The task is to find which of 8 sheets that contain bismuth reaches an ionisation energy of 5.599 eV ±0.070 eV. Candidates are run one by one with PBE+D3(BJ) in GPAW 26.7.0. Earlier calculations give the band gap of each candidate:

```
candidate                            form  band gap (eV)
Bi4BrCl3O4                   single layer          2.643
Bi4Te2Se3S                   single layer          0.820
Bi2Se2S           turned 180°, Se over Bi          0.572
BiI3                         single layer          2.556
Bi2TeSe2             parallel, Se over Te          0.708
Bi2BrClO2                    single layer          2.562
Bi2Te3      parallel, Te over a deeper Te          0.553
ScBiS3                       single layer          2.105
```

For sheets that contain bismuth, previous calculations show band gap and ionisation energy mostly rising together: a larger band gap, a higher ionisation energy. The choice follows from that. First up: Bi2BrClO2, giving 7.287 eV. Above the target. A smaller band gap is tried with Bi2TeSe2 (0.708 eV), which gives 5.479 eV. A straight line through the last two results puts the target at a band gap of about 0.831 eV. Closest among those left is Bi4Te2Se3S (0.820 eV), which gives 5.559 eV. It matches 5.599 eV, which ends the search after three runs.